## The band gap of crystals that contain gallium compared with a target value

We look for a crystal with a band gap of 1.80 eV, allowing 0.07 eV, among 11 crystals that contain gallium. One candidate at a time is calculated with r2SCAN+rVV10 in VASP 6.6.1. All structures were first relaxed with PBE. Only then were the listed properties calculated, with a different method. The mean atomic mass of each candidate is already known and is listed in the table below.

```
candidate,structure,mean atomic mass (u)
MnGa,P2_13,62
TaGaSe4,Cmmm,94
Ga3B2P5,R3m,39
GaInSb2N4,R3m,61
LuAlGa2S6,R3,53
GaNi3,Cu3Au type,61
Al3Ga2InN6,Cm,35
AgGaS2,I-42d,60
LuGaPb,Imma,151
AlGa3InN5,R3m,42
Al8GaInP10,Cm,36
```

Earlier data on crystals that contain gallium show a tendency that helps here. Those with a higher mean atomic mass mostly have a smaller band gap, and the next candidate is chosen accordingly.

The first candidate is GaInSb2N4, with a band gap of 0.00 eV. Since the result lies below the target, we turn to a crystal with a lower mean atomic mass. This is Al3Ga2InN6, at 35 u, and it gives 2.38 eV. Joining the last two results by a straight line, the target falls at a mean atomic mass of roughly 41 u. Among those left, AlGa3InN5 with 42 u is nearest, and its result is 1.11 eV. A linear estimate through the last two results gives a mean atomic mass of about 38 u. Next is Ga3B2P5, with 39 u, the closest among the remaining candidates. The result is 0.92 eV. This is a step in the wrong direction. For Ga3B2P5 the mean atomic mass did not predict the result well, which shows that other factors matter too. The search goes on. Since the result lies below the target, we turn to a crystal with a lower mean atomic mass. This is Al8GaInP10, at 36 u, and it gives 1.77 eV. This is close enough to 1.80 eV, so this crystal is the answer to the search.